Screening crystals of the CsCl type for a target Fermi velocity

To find which of 10 crystals of the CsCl type reaches a Fermi velocity of 4.771 ×10⁵ m/s (within 0.300 ×10⁵ m/s), candidates were run one by one with WC in PySCF 2.15.1. All geometries come from an earlier relaxation with PBEsol. Listed below is the mean atomic mass of each candidate, known in advance.

| candidate | mean atomic mass (u) |
|---|---|
| NiSi | 43 |
| CePt | 168 |
| GdIn | 136 |
| TiCu | 56 |
| LuY | 132 |
| PdSi | 67 |
| ScCu | 54 |
| HfCu | 121 |
| ZrCu | 77 |
| PtSi | 112 |

Earlier results for crystals of the CsCl type show that those with a higher mean atomic mass mostly have a lower Fermi velocity. This guides the choice of candidates. Starting with TiCu gives a Fermi velocity of 3.131 ×10⁵ m/s. With the result too low, the search moves to NiSi, whose mean atomic mass is 43 u, a lower value. It yields 7.050 ×10⁵ m/s. On a linear estimate, the target corresponds to a mean atomic mass of about 51 u. Running ScCu, the closest remaining candidate at 54 u, gives 4.958 ×10⁵ m/s. That matches the target of 4.771 ×10⁵ m/s, and the search ends after three runs.